Finding the share of N replaced by C that gives ZrN (NiAs type) a target lattice parameter a

Which share of N replaced by C gives ZrN (NiAs type) a lattice parameter a of 3.2245 Å, to within 0.0030 Å? Runs with SevenNet-0 in SevenNet 0.13.0 settle the question. You can run the calculation only at 0, 5.56, 12.5 and 25 %.

You start at 12.5 % and obtain 3.2184 Å. The result falls short of the target. A second run at 25 % shows the direction and gives 3.2324 Å. No setting reaches the target of 3.2245 Å. The neighbouring settings 12.5 % and 25 % give results on either side of it, but neither lies within the tolerance. The closer one is 12.5 %, with 3.2184 Å. A straight line between the two results crosses the target at about 17.9 %.